The question is at which biaxial strain in the (001) plane the bulk modulus of SiC (zinc blende) reaches 236 GPa, within 2 GPa. Calculations with PBEsol in Quantum ESPRESSO 7.5 answer it. Calculations are available only at -3.6, -2.4, -1.2 and 0 %.

The initial run at -2.4 % yields 251 GPa. With the value too high and only one run so far, a second run at -1.2 % is needed. It yields 236 GPa. The result meets the target of 236 GPa within the tolerance, so the search stops here.